Among 9 crystals of space group I4/mmm, one with an elastic constant C13 of 14.16 GPa is sought, within 3.00 GPa. The candidates are calculated one by one with PET-OMAD-S in UPET 0.3.1. Each candidate has a known volume per atom from previous calculations. The table shows these values.

| candidate | volume per atom (Å³) |
|---|---|
| LuPd2Si2 | 16.305 |
| Nb2Mo | 16.733 |
| Pb4CCl4 | 24.357 |
| LaScSn | 28.363 |
| NbW2 | 16.281 |
| AlAg8 | 16.430 |
| Sn4PbS5 | 24.040 |
| SrPd2Si2 | 18.063 |
| In | 25.813 |

The choice of candidate relies on earlier results for crystals of space group I4/mmm. In those results, the elastic constant C13 is mostly lower where the volume per atom is larger. The search starts with SrPd2Si2. The result is 75.42 GPa. The value is too high. The next crystal, Sn4PbS5, has a larger volume per atom of 24.040 Å³. The result is 15.90 GPa. The search is complete after two runs. This crystal meets the target.